### TiC (rock salt): finding the pressure that gives a target density

Using MS2 in GPAW, we searched for the pressure at which TiC (rock salt) has a density of 5.01 g/cm³, within 0.01 g/cm³. Only 0, 3, 6 and 12 GPa are available as settings for the runs.

Starting at 0 GPa, we obtain 4.91 g/cm³. The current result is too low. Because pressure raises the density, the search moved to 6 GPa, which gave 5.02 g/cm³. The result is close enough to 5.01 g/cm³, so no further runs were needed.